Selection of a crystal with a given change in volume per atom from bismuth-doped crystals

Among 15 bismuth-doped crystals, a crystal with a change in volume per atom of 0.8 % (tolerance 0.1 %) is sought. Each candidate is calculated separately with MACE-MPA-0+D3(BJ) in MACE.

Values of distance to the site's neighbours for all candidates are available from earlier calculations and are given in the table.

| candidate | crystal structure | defect | mean distance to neighbours (Å) |
|---|---|---|---|
| Li2TiF6 | P4_2/mnm | Bi-doped, cell of 36 atoms | 2.1874 |
| Sb4Te3Se3 | P1 | Bi-doped, cell of 30 atoms | 3.1035 |
| SnC | zinc blende | Bi-doped, cell of 32 atoms | 2.3175 |
| MoS2 | P6_3/mmc | Bi-doped, cell of 24 atoms | 2.6336 |
| Cd4Hg2SeS5 | P3m1 | Bi-doped, cell of 36 atoms | 2.8072 |
| PtSnS4 | P3m1 | Bi-doped, cell of 36 atoms | 2.7280 |
| MgZnCl4 | C2/m | Bi-doped, +1.6% biaxial strain in the (100) plane, cell of 36 atoms | 2.7075 |
| WMoSe4 | P-3m1 | Bi-doped, cell of 36 atoms | 2.8221 |
| Ga2CdSe4 | I-4 | Bi-doped, cell of 35 atoms | 2.8298 |
| Mg2SiSnN4 | C2 | Bi-doped, cell of 32 atoms | 2.1974 |
| BaZr2SnO6 | Pmm2 | Bi-doped, cell of 40 atoms | 2.3017 |
| GeSn3O8 | Pmmm | Bi-doped, cell of 24 atoms | 2.1897 |
| SnSeS | P-3m1 | Bi-doped, −0.8% biaxial strain in the (0001) plane, cell of 24 atoms | 3.0088 |
| SiC | R3m | Bi-doped, +2% biaxial strain in the (111) plane, cell of 32 atoms | 2.1932 |
| Mo2TeSeS2 | P3m1 | Bi-doped, cell of 24 atoms | 2.8489 |

For bismuth-doped crystals, earlier results indicate that distance to the site's neighbours and change in volume per atom mostly move in opposite directions: a larger distance to the site's neighbours goes with a smaller change in volume per atom. This relation is used to select candidates.

The search begins with Bi-doped SiC, which gives 1.6 %. Above target. Selecting a larger distance to the site's neighbours: Bi-doped SnC, distance to the site's neighbours 2.3175 Å, result 1.3 %. Joining the last two results by a straight line gives a distance to the site's neighbours of about 2.5247 Å for the target. The closest candidate left is Bi-doped MoS2, at 2.6336 Å, which yields 2.9 %. The result for Bi-doped MoS2 moved away from the target, contrary to the rule of thumb. Distance to the site's neighbours therefore does not determine the outcome alone. The search continues. Since the value exceeds the target, the search moves to a larger distance to the site's neighbours. Bi-doped Sb4Te3Se3, at 3.1035 Å, gives -0.5 %. Linear estimate: target at distance to the site's neighbours ≈ 2.9238 Å. Nearest remaining candidate: Bi-doped Mo2TeSeS2, distance to the site's neighbours 2.8489 Å. Result: 1.6 %. The two most recent results, on a straight line, reach the target at a distance to the site's neighbours of approximately 2.9459 Å. Calculated next: Bi-doped SnSeS (3.0088 Å), with 0.8 %. The search is complete: the crystal sought has been identified after six runs.